Screening crystals that contain titanium for a target maximum zone-centre phonon frequency without LO shift

This section describes a search among 12 crystals that contain titanium for one whose maximum zone-centre phonon frequency without LO shift equals 311.28 cm⁻¹, within 10.00 cm⁻¹. Each candidate is calculated individually with HSE06 in the unnamed plane-wave code.

The volume per atom of each candidate is known from earlier calculations and is listed below.

```
candidate   structure  volume per atom (Å³)
ZrTi3Ge2         I4mm                 17.05
HfTi2NbN4      P4/mmm                 10.31
Ti3Sn      Cu3Au type                 17.82
Ti2V             Cmcm                 15.72
Ti2WSi2        P4/mbm                 14.53
Ca2Ti2O5       P4/mmm                 12.05
Ti5Ir3         P4/mmm                 15.03
Ti2GaMo        P4/mmm                 15.72
Ti5Cu3         P4/mmm                 15.08
TiAlPt2        P4/mmm                 14.64
TiIr3      Cu3Au type                 14.10
Ti2CuW         P4/mmm                 15.32
```

In earlier results for crystals that contain titanium, those with a larger volume per atom have mostly shown a lower maximum zone-centre phonon frequency without LO shift. The search makes use of this relation when selecting candidates. Starting with Ca2Ti2O5, the result obtained is 560.44 cm⁻¹. The target has been exceeded, which calls for a larger volume per atom. The next candidate is Ti2V, with 15.72 Å³, and the result is 285.41 cm⁻¹. From the last two results, a linear estimate indicates a volume per atom of approximately 15.37 Å³. The next candidate is therefore Ti2CuW (15.32 Å³), with the result 298.93 cm⁻¹. The value lies below the target. The search therefore moves to Ti5Cu3, whose volume per atom of 15.08 Å³ is smaller, and obtains 309.28 cm⁻¹. With this result the search is complete after four runs. The crystal matches 311.28 cm⁻¹ within the tolerance.